Among 11 crystals that contain niobium, one with an effective electron mass of 0.48 mₑ, within 0.03 mₑ, is sought. Each candidate gets a separate LDA calculation in SIESTA. The geometries used here were relaxed with PBEsol in an earlier step.

The band gap of every candidate is known from earlier calculations:

| candidate | structure | band gap (eV) |
|---|---|---|
| K2NbSbO6 | Pmm2 | 0.33 |
| NbVAg2O6 | Fm-3m | 0.30 |
| LiNbS3 | R-3 | 0.86 |
| Y2TaNbO8 | Pnc2 | 2.89 |
| KLiTaNbSe6 | R3 | 0.41 |
| Cs3TaNb2O9 | Cmmm | 1.35 |
| KLiNb2O6 | R32 | 1.80 |
| YNbO4 | P2/c | 3.34 |
| KLiTaNbS6 | R3 | 0.49 |
| Li2TaNbO6 | R-3 | 2.71 |
| Ba2SrZr2Nb2O12 | R-3m | 2.02 |

Within crystals that contain niobium, earlier results indicate that the effective electron mass is mostly larger where the band gap is larger. This guides which candidate comes next. Candidate one is Y2TaNbO8, at 1.06 mₑ. The value exceeds the target, which points to a smaller band gap. Cs3TaNb2O9, with 1.35 eV, gives 0.38 mₑ. By a linear estimate from the last two results, the target lies near a band gap of 1.58 eV. The closest candidate left is KLiNb2O6 (1.80 eV), which yields 0.47 mₑ. With this result, the crystal sought is found after three runs.